At which biaxial strain in the (0001) plane does the density of TiTaNb2N4 (P3m1) come to 9.32 g/cm³, within 0.04 g/cm³? This was determined from PBEsol calculations in the unnamed code. It should be kept in mind that calculations are possible at -3, -1.5, 0, +1.5 and +3 % and at no other settings.

Starting at 0 %, the result is 9.61 g/cm³. The value so far is too high. Since stretching a crystal usually lowers its density, the next run uses +3 %, which gives 9.19 g/cm³. The linear estimate based on the last two points is about +2.1 %. Since +1.5 % is the nearest setting that can be used, it was run next and yields 9.40 g/cm³. Between the adjacent settings +1.5 % and +3 %, the result passes through the target of 9.32 g/cm³, but both values miss it by more than the tolerance. The best available setting is therefore +1.5 %, with 9.40 g/cm³. A linear estimate puts the crossing at about +2.1 %.

The table below lists every run mentioned above, in the sequence in which the runs were made.

```
strain (%)  density (g/cm³)
0                      9.61
3                      9.19
1.5                    9.40
```